The aim is the strain along the line at right angles to a shortest lattice vector under uniaxial stress that brings the minimum direct gap of InBiSe3 (single layer) to 0.729 eV within 0.009 eV. The calculations use PBE in Quantum ESPRESSO 7.5. Calculations are available only at 0, +1.2, +2.4 and +3.6 %.

At 0 %, the first calculation yields 0.678 eV. Starting from an extreme setting, the first run fell short of the target. With one side of the range excluded, +2.4 % was chosen next and gave 0.793 eV. A straight line through the last two runs reaches the target at about +1.1 %. The nearest available setting, +1.2 %, gives 0.730 eV. This value falls within the tolerance, and no further runs are needed.